### Ge3C (P-6m2): the thickness of a film with (11-20) faces required for a given surface energy

It was to be found at which thickness of a film with (11-20) faces the surface energy of Ge3C (P-6m2) comes to -0.06 J/m², within 0.02 J/m². For this, calculations were run with PBE in the unnamed plane-wave code. Only 3.6, 5.5, 7.3 and 9.1 Å are available as settings for these runs.

The search was started at 5.5 Å, where 0.17 J/m² was obtained. Too high a value was obtained, and one run does not show which way to go. A second run at 3.6 Å gave 0.19 J/m².

This moved away from the target, and the next run was made on the other side, at 7.3 Å. It gave -0.06 J/m². This agrees with the target of -0.06 J/m² within the tolerance. In total, three runs were made.

For reference, the runs are collected in the table below, in order of execution.

| thickness (Å) | surface energy (J/m²) |
|---|---|
| 5.5 | 0.17 |
| 3.6 | 0.19 |
| 7.3 | -0.06 |